The density of CaCuP (P6_3/mmc) should come to 4.09 g/cm³, within 0.01 g/cm³. Runs with r2SCAN in VASP search for the biaxial strain in the (0001) plane that gives it. Calculations can be done at -1.5, -0.75, 0, +0.75 and +1.5 % and at no other settings.

First run at 0 %: 4.05 g/cm³. The value so far is too low. Since stretching a crystal usually lowers its density, the next run uses -0.75 %, which gives 4.09 g/cm³. The target, 4.09 g/cm³, is reached within tolerance, so the search ends here after two runs.